To find the pressure at which the lattice parameter a of BaPbNCl (Pmm2) comes to 3.750 Å (within 0.008 Å), I ran r2SCAN calculations in VASP. As for the grid, it covers 0, 1.5, 3, 4.5 and 6 GPa and nothing in between, since no other settings could be run.

At 0 GPa, the first calculation comes out at 3.802 Å.

So far the result is too high, and pressure usually shortens the lattice parameters. That points to 3 GPa, and running it gave 3.710 Å.

A straight line through the last two runs reaches the target at about 1.7 GPa. The nearest available setting is 1.5 GPa, which gives 3.752 Å.

That is within tolerance of the target, so the search stops here.